Finding the biaxial strain in its plane that gives HfTaTe2S2 (single layer) a target mean nearest-neighbour distance

The question here is at which biaxial strain in its plane the mean nearest-neighbour distance of HfTaTe2S2 (single layer) reaches 2.6032 Å, within 0.0004 Å. We answer it with r2SCAN calculations in GPAW. Runs can be done at -0.5, 0, +0.5 and +1 %, but not at any setting in between or beyond.

A first calculation at 0 % yields 2.6000 Å. Physics helps here: stretching a crystal usually moves its atoms apart. As the current value is too low, we move to +1 %. The result is 2.6058 Å. A linear estimate from the last two runs points to about +0.55 %. We use +0.5 %, the nearest setting we can run, and obtain 2.6029 Å. That meets the target of 2.6032 Å. The search is complete after three runs.